# Screening crystals of space group P3m1 for a target effective electron mass

Our task is to find, among 10 crystals of space group P3m1, a crystal whose effective electron mass is 0.144 mₑ, within 0.030 mₑ. Each candidate is calculated in turn with WC, using Quantum ESPRESSO. Before these calculations, the structures were relaxed with a different method, PBEsol.

Earlier calculations give the following values of minimum direct gap for the candidates.

```
candidate	minimum direct gap (eV)
MgCdTe2	1.3
MgCd2Te3	1.0
GaBN2	3.3
Al5GaN6	3.4
MgZn5Te6	1.2
LuYO3	4.4
LaYO3	4.3
YGa4InN6	0.7
B3P2N	1.0
MgZn5S6	2.1
```

Among crystals of space group P3m1, a larger minimum direct gap has mostly gone together with a larger effective electron mass in earlier results, and this guides our choice.

1. The first candidate is Al5GaN6, and its effective electron mass comes out as 0.288 mₑ.
2. This is too high, so we turn to a crystal with a smaller minimum direct gap: GaBN2, whose minimum direct gap is 3.3 eV. It gives 0.376 mₑ.
3. Contrary to the rule of thumb, GaBN2 took us further from the target. The minimum direct gap is evidently not the only factor, so we carry on. Since we are above the target, we choose a crystal with a smaller minimum direct gap. MgZn5S6, at 2.1 eV, gives 0.174 mₑ.

This value is within the tolerance, so this crystal is the one we wanted.